### Search among crystals of four elements for a wanted longitudinal speed of sound

We searched 13 crystals of four elements for one with a longitudinal speed of sound of 4.8 km/s, within 0.1 km/s, calculating the longitudinal speed of sound of each candidate in turn with PET-OMat-S in UPET 0.3.1. For each candidate, the volume per atom was available from previous calculations. These values are listed here.

```
candidate,volume per atom (Å³)
La2Pt2SiGe (Pmm2),22.899
Ca2ZnGe3H2 (Pm),17.823
AlIn2Sb2As (P3m1),31.991
ZrVMnOs (F-43m),14.917
AlSnAsSe (P4/mmm),22.895
Co3PtSi2Sn2 (Pm),15.391
Sc6InSnC2 (Fm-3m),18.784
Mg3Cu3SeS5 (P3m1),20.927
K3BaSe2Br (P4/mmm),41.542
Ga3In4Sb4As3 (Cm),30.658
VInGeC (R3m),19.476
PtIrRuMo3 (Amm2),15.053
PtSn3Se4S4 (C2/m),25.405
```

Among crystals of four elements, earlier results indicated that the longitudinal speed of sound was mostly lower where the volume per atom was larger. The search was guided by this. The search began with ZrVMnOs. Its longitudinal speed of sound was calculated as 5.4 km/s. The result was above the target, and we moved to a larger volume per atom with VInGeC (19.476 Å³), which gave 3.9 km/s. Drawing a straight line through the last two results gave a volume per atom of about 16.741 Å³ for the target. We chose Ca2ZnGe3H2, whose volume per atom of 17.823 Å³ was nearest among those left, and obtained 4.4 km/s. From the last two results, a linear estimate pointed to a volume per atom of about 16.501 Å³. Among the remaining candidates, Co3PtSi2Sn2 was closest, with 15.391 Å³, and its result was 4.8 km/s. This crystal met the requirement, and no further candidates were checked.